I want to find the biaxial strain in the (0001) plane at which Ge7Sn3 (R3m) has a density of 5.06 g/cm³, within 0.01 g/cm³. For this I use PET-OMat-S in UPET. For this question I work with the settings 0, +0.75, +1.5 and +2.25 % only, because those are the ones at which a run can be done.

Starting at 0 %, I find 5.18 g/cm³.

I have a value that is too high. Because stretching a crystal usually lowers its density, the next setting to try is +1.5 %, and it yields 5.07 g/cm³. The result lies within the tolerance of the target, so I am done after two runs.